We look among 8 crystals of four elements for one with an effective hole mass of 4.297 mₑ, within 0.050 mₑ. The effective hole mass is calculated for one candidate at a time, with LDA in Quantum ESPRESSO 7.5. Earlier calculations give the band gap of each candidate:

```
candidate,band gap (eV)
La2AlGaS6 (C2/m),0.59
HfTiPb2O6 (Fm-3m),2.39
Sr3ZrTi2O9 (P-3m1),2.20
AlCu2BSe4 (I-4),1.48
YAgS2O8 (Amm2),2.77
Al3GaAsP3 (R3m),1.24
AlGaInN3 (P2_1),1.83
Na2CdSe2O6 (R-3m),3.84
```

In earlier results for crystals of four elements, a larger effective hole mass mostly comes with a larger band gap. Candidates are chosen with this in mind.

For HfTiPb2O6, the first candidate, the effective hole mass is 0.429 mₑ. Below the target, the search moves to a larger band gap and takes Na2CdSe2O6 (3.84 eV). This gives 4.301 mₑ. This crystal matches the target of 4.297 mₑ. No further candidates are needed.